Here we search for the share of Sb replaced by Bi that brings the volume per atom of Li3Sb (Fm-3m) to 18.37 Å³ within 0.06 Å³, using PBEsol in VASP. Only 0, 33.3, 66.7 and 100 % can be chosen as settings for a run.

The starting run at 66.7 % comes out at 17.92 Å³. Since the result is too low and one run gives no direction, we add a run at 100 %. It gives 18.34 Å³. This is close enough to 18.37 Å³, so the search is complete after two runs.